Calculations with PET-OMAD-S in UPET 0.3.1 are used to determine the pressure at which the mean nearest-neighbour distance of SrCaZr2O6 (P4/mmm) equals 2.18 Å, within 0.01 Å. Runs can be performed at 0, 5, 10, 15 and 20 GPa, and at no other setting.

Starting at 0 GPa, the calculation returns 2.22 Å.
It is known that pressure usually brings the atoms closer together. As the value was too high, the search moved to 10 GPa, and the result was 2.18 Å.
This meets the target within the tolerance. In total, two runs were needed.